### The maximum zone-centre phonon frequency without LO shift of crystals that contain germanium and a search for a target value

The task is to find, among 11 crystals that contain germanium, a crystal with a maximum zone-centre phonon frequency without LO shift of 835 cm⁻¹. The tolerance is 30 cm⁻¹. The calculations use SevenNet-0 in SevenNet 0.13.0, one candidate at a time. The table below gives the mean nearest-neighbour distance for each candidate. These values come from earlier calculations.

| candidate | structure | mean nearest-neighbour distance (Å) |
|---|---|---|
| Si5Ge6C | P3m1 | 2.316 |
| In2GeSnO7 | Cm | 1.908 |
| Si2GeSnO8 | Pm | 1.851 |
| SiGe8Sn | Cm | 2.488 |
| Ca3GeAs | Pm-3m | 2.988 |
| SiGeSn2O8 | I-4m2 | 1.775 |
| Rh6GePb | P-6m2 | 2.750 |
| Si4GeSn2 | R3m | 2.464 |
| Si8Ge5C | R3m | 2.307 |
| Hf2SiGeO8 | P2/m | 1.899 |
| LaCuAuGe2 | I-4m2 | 2.697 |

Within crystals that contain germanium, crystals with a larger mean nearest-neighbour distance mostly show a lower maximum zone-centre phonon frequency without LO shift. This comes from earlier results. It guides which candidate we try.

The first crystal tried is Rh6GePb. The result is 203 cm⁻¹.

This result is too low. A crystal with a smaller mean nearest-neighbour distance is tried next. That is SiGeSn2O8, with a mean nearest-neighbour distance of 1.775 Å. It gives 927 cm⁻¹.

A straight line through the last two results puts the target at a mean nearest-neighbour distance of about 1.899 Å. Among the remaining candidates, Hf2SiGeO8 comes nearest, at 1.899 Å. It gives 851 cm⁻¹.

The result lies within the tolerance. So this is the crystal sought.